Which of 8 crystals that contain phosphorus has a transverse speed of sound of 4.0 km/s, within 0.1 km/s? We calculate the transverse speed of sound with PBE in VASP 6.6.1, one candidate at a time. We know the volume per atom of each candidate from earlier calculations, and the table shows these values.

| candidate | structure | volume per atom (Å³) |
|---|---|---|
| Al4P3N | P-43m | 17.708 |
| Al3As2P | I-4m2 | 22.603 |
| Ga2SbP | P3m1 | 25.290 |
| Al4As3P | Pmm2 | 22.827 |
| MgCuP | Pnma | 14.977 |
| Al2Ga2SbAs2P | P2 | 24.431 |
| Al2Ga2SbAs2P | Cm | 24.471 |
| Ca6SbPCl6 | P4/mmm | 28.623 |

Earlier results for crystals that contain phosphorus guide the search. In these crystals, the transverse speed of sound is mostly lower when the volume per atom is larger.

We begin with Al2Ga2SbAs2P (Cm) and obtain 3.0 km/s. This is too low, so the next candidate has a smaller volume per atom: Al4P3N, with 17.708 Å³. It gives 4.7 km/s. This is too high, so the next candidate has a larger volume per atom: Al4As3P, with 22.827 Å³. It gives 3.5 km/s. The value falls short, so the search moves to a smaller volume per atom. Al3As2P, at 22.603 Å³, returns 3.6 km/s. The results collected so far and the rule behind the search point to a volume per atom between 17.708 Å³ and 22.603 Å³. The untried candidates do not reach into this window, so the search closes without a find. Of the crystals computed, Al3As2P comes closest, with 3.6 km/s.